Here's the question. We have 8 crystals with the cubic perovskite structure that contain fluorine. Which one has a Debye temperature of 246 K, within 10 K? We calculate the Debye temperature with SevenNet-l3i5 in SevenNet, one candidate at a time. We already know the mean nearest-neighbour distance of each candidate from earlier calculations. Here they are.

```
candidate  mean nearest-neighbour distance (Å)
NaMgF3                                   2.140
KSnF3                                    2.549
LiMgF3                                   2.116
KMgF3                                    2.194
RbNiF3                                   2.239
RbSnF3                                   2.566
MgAgF3                                   2.158
KPbF3                                    2.622
```

For crystals with the cubic perovskite structure that contain fluorine, a larger mean nearest-neighbour distance mostly goes with a lower Debye temperature. That is what earlier results show. So it guides our choice.

Start with NaMgF3. It comes out at 548 K. The value is too high, so we move to a larger mean nearest-neighbour distance. We take KPbF3 (2.622 Å) and get 226 K. Linear estimate: a mean nearest-neighbour distance of about 2.592 Å. Closest remaining: RbSnF3, at 2.566 Å. Value: 245 K. That is close enough to 246 K. We are done after three runs.